Finding the thickness of a film with (110) faces that gives SiSe2 (I-42d) the wanted minimum direct gap

At which thickness of a film with (110) faces does SiSe2 (I-42d) have a minimum direct gap of 3.571 eV? We accept a deviation of 0.009 eV. The calculations use PBE0@PBE in GPAW. The structures used here come from an earlier relaxation with PBE, which is another method. You can run the calculation at 6, 8, 10 and 12.1 Å, but at no other setting.

We start at 10 Å. The result is 3.671 eV. This is too high. One run does not show which way to go. So we make a second run at 6 Å. It gives 3.521 eV. The results at 6 Å and 10 Å bracket the target. Next we run at 8 Å, between the two. It gives 3.570 eV. That meets the target of 3.571 eV. No more runs are needed.